Using the unnamed code with rVV10, a series of runs for GeSe (Pnma) was made to locate the strain along [010] under uniaxial stress that gives a transverse strain of -0.452 % to within 0.040 %. Only the settings -1, -0.5, +0.5 and +1 % were accessible in the calculations.

A value of 0.228 % is obtained in the first run, at -0.5 %. Because a crystal that is stretched in one direction usually shrinks across it, a result that is too high points to +1 % as the next setting. That run gives -0.426 %. That is close enough to -0.452 %, and the search concludes after two runs.